# Selecting among crystals of space group I4/mmm by volume per atom

Using SevenNet-l3i5 in SevenNet 0.13.0, we calculate the volume per atom of 11 crystals of space group I4/mmm one by one until we find a value within 0.40 Å³ of 16.66 Å³.

The table below gives the known mean atomic mass of each candidate.

```
candidate      mean atomic mass (u)
Sr2LiLaTi4O12                 35.23
CeAl4                         49.61
YAu2P2                       108.96
ZrMo2Si2                      67.86
AlSn2                         88.13
AlAg2                         80.91
AlNi2                         48.12
CrSi2                         36.06
Co5Ni4                        58.83
Sr2AlO4                       38.03
Cd4CCl4                       67.05
```

In earlier results for crystals of space group I4/mmm, candidates with a higher mean atomic mass mostly showed a larger volume per atom. That trend guides the selection here.

The calculation for Sr2LiLaTi4O12, our first candidate, returns 12.04 Å³. Too low. We move to a crystal with a higher mean atomic mass, namely Co5Ni4 (58.83 u), which gives 10.68 Å³. With Co5Ni4, the value moved further from the target, which the rule of thumb did not predict. Mean atomic mass alone is not enough, so we keep searching. To bring the value up toward the target, we try a higher mean atomic mass. AlSn2, at 88.13 u, gives 24.26 Å³. According to a straight line through the two most recent results, the target corresponds to a mean atomic mass of about 71.73 u. The candidate closest to this value is ZrMo2Si2, with 67.86 u, and it produces 16.69 Å³. This crystal meets the target of 16.66 Å³ within the tolerance, so it is the one we were looking for, found after four runs.